### Finding the pressure that gives Hf3TiO8 (I-42m) a chosen volume per atom

In this part I wanted to find out at which pressure the volume per atom of Hf3TiO8 (I-42m) reaches 10.33 Å³, within 0.03 Å³. To answer this I ran calculations with PET-OMAD-S+D3(BJ) in UPET. Only 0, 4, 8, 12 and 16 GPa could be used as settings in my runs.

At 0 GPa, where I began, the value came out as 10.50 Å³. The value so far was too high. Since pressure lowers the volume per atom, I moved to 8 GPa, which gave 10.15 Å³. The straight line through the two most recent points meets the target at about 3.9 GPa, so I chose 4 GPa as the nearest possible setting. This gave 10.32 Å³. That is close enough to the target of 10.33 Å³, and the search ended after three runs.